## Search among crystals that contain germanium for a target minimum direct gap

This entry searches 11 crystals that contain germanium for one with a minimum direct gap of 2.5 eV, within 0.1 eV. Candidates are calculated one by one with PBE in FLEUR MaX-R8.1. Relaxation of the structures was done earlier, with PBEsol.

Known mean atomic mass for each candidate:

```
candidate      structure  mean atomic mass (u)
Si5GeN8             R-3m                  23.2
Si2GeSn            P-4m2                  61.9
Si2Ge              P-3m1                  42.9
ZrHfSi2Ge4O16       C2/m                  36.3
Si2GeSnO8           Cmm2                  31.3
SiGe2               Imm2                  57.8
HfSi4GeN8          F-43m                  34.0
Si5Ge               C2/m                  35.5
Ge4Sn3Te3Se4         R3m                  96.1
Ag2GeO2             C2/c                  64.1
Si7Ge              P-4m2                  33.7
```

For crystals that contain germanium, earlier results indicate that the minimum direct gap is mostly smaller where the mean atomic mass is higher. The search uses this to decide which candidate to try. SiGe2 is calculated first. It gives 1.1 eV. Below the target. A lower mean atomic mass is needed, so Si2GeSnO8 comes next, with 31.3 u. Its result is 2.5 eV. This is the crystal searched for. The search ends.